Our question: which of 13 crystals that contain tungsten has a Fermi velocity of 7.767 ×10⁵ m/s, within 0.200 ×10⁵ m/s? We calculate the Fermi velocity for one candidate at a time, with PBE in SIESTA 5.4.2. Before these calculations, each structure was relaxed with PBEsol.

The table below lists the mean atomic mass of each candidate. These values are already known.

| candidate | structure | mean atomic mass (u) |
|---|---|---|
| TaW2 | Fmmm | 183 |
| WB | Cmcm | 97 |
| Re2W | Fmmm | 185 |
| TaWN2 | P-6m2 | 98 |
| TiNi2W | P4/mmm | 87 |
| W2Mo | CdI2 type | 155 |
| TaW2Mo | P4/mmm | 161 |
| TiW | Cmmm | 116 |
| Ti3W | P4/mmm | 82 |
| TiW | P2_1/m | 116 |
| WMoC2 | Pmm2 | 76 |
| Co2W | I4/mmm | 101 |
| WN | WC type | 99 |

For crystals that contain tungsten, past results show a trend. When the mean atomic mass is higher, the Fermi velocity is mostly higher as well. We let this guide the search. Candidate one is WN, with a result of 7.220 ×10⁵ m/s. Since the value is too low, a crystal with a higher mean atomic mass is chosen next. This is TiW (Cmmm), with 116 u, and it gives 4.164 ×10⁵ m/s. With TiW (Cmmm), we got further from the target, not closer. The rule of thumb failed here. Other factors matter besides the mean atomic mass. The search continues. With the result below the target, the search moved to TaW2, whose mean atomic mass is higher at 183 u, and obtained 7.849 ×10⁵ m/s. This crystal is the one we were looking for.